At which share of Ge replaced by Pb does the mean nearest-neighbour distance of GeTe (R3m) reach 3.2520 Å, within 0.0200 Å? We answer this with HSE06 calculations in VASP. Only the settings 0, 25, 50, 75 and 100 % are available, so the search is limited to these values.

The first run, at 50 %, gives 2.8874 Å. Since the value is too low and one run cannot tell the direction, we also run at 25 %. The result is 2.8495 Å. This moved away from the target. We switch to the other side and run at 75 %, which gives 2.9893 Å. The step helped but was too small. A run further along, at 100 %, gives 3.2558 Å. That result is close enough to the target of 3.2520 Å, and we stop after four runs. If exactly 3.2520 Å were needed, interpolation between the runs points to about 99.6 %.